This part of the report searches for the strain along [010] under uniaxial stress that gives Al2AsP (Pmn2_1) a minimum direct gap of 2.390 eV, within 0.010 eV, based on calculations with HSE06 in VASP. Before these calculations, the structures of the crystals had been relaxed with a different method, PBEsol. Only the settings -2.4, -1.2, 0, +1.2 and +2.4 % were available for the runs.

The search begins at 0 %, where the result is 2.329 eV. Because the value is too low and the direction is not yet known, the next run was made at -2.4 %, and it gives 2.178 eV. From a linear estimate based on the last two runs, the target should be reached at about +1.0 %. Running at the nearest available setting, +1.2 %, gives 2.370 eV. The previous step went the right way without getting far enough, and so the next run at +2.4 %, further on, gives 2.394 eV. That is within the tolerance, so this run concluded the search. Interpolation between the runs places exactly 2.390 eV at roughly +2.20 %.